r2SCAN calculations in VASP, one candidate at a time, seek a defect formation energy of 0.7 eV (within 0.1 eV) among 11 point defects in crystals that contain palladium.

The table lists the outward shift of the neighbours of each candidate, as obtained in earlier calculations.

\begin{tabular}{lrrr}
\hline
candidate & crystal structure & defect & mean outward shift of neighbours (Å) \\
\hline
CaPd2P2 & I4/mmm & P vacancy, cell of 24 atoms & 0.124 \\
PdPt3Si3Ge & Pm & Si vacancy (next to 2 Pd, 4 Pt and 2 Si), cell of 31 atoms & 0.019 \\
PdSi & Pnma & Si vacancy, cell of 31 atoms & 0.010 \\
CaPd2As2 & I4/mmm & As-on-Pd antisite, cell of 25 atoms & 0.281 \\
Nb2PdSe3S3 & – & Nb vacancy (next to 4 S and 3 Se), sheet, cell of 26 atoms & 0.038 \\
Ni3PdRu4Si4 & Pm & Ru vacancy (site 1 of 4), cell of 23 atoms & -0.039 \\
TiPd5Si & P4/mmm & Pd-on-Si antisite, cell of 28 atoms & 0.100 \\
MgPd & CsCl type & Pd vacancy, cell of 31 atoms & -0.034 \\
LiPd7 & Fm-3m & Pd vacancy (next to 2 Li and 10 Pd), cell of 31 atoms & -0.045 \\
YAlPd & P-62m & Al vacancy, cell of 26 atoms & 0.025 \\
ZrPd3 & Cu3Au type & Pd vacancy, cell of 31 atoms & -0.029 \\
\hline
\end{tabular}

Among point defects in crystals that contain palladium, those with a larger outward shift of the neighbours have mostly had a higher defect formation energy in earlier results, and the choice of candidates follows this. The Pd vacancy in MgPd comes first and gives 0.1 eV. Since the value is too low, the search moves to a larger outward shift of the neighbours: the Si vacancy in PdSi (0.010 Å), giving 0.7 eV. With the result inside the tolerance of the target, this crystal is the one sought. The search took two runs.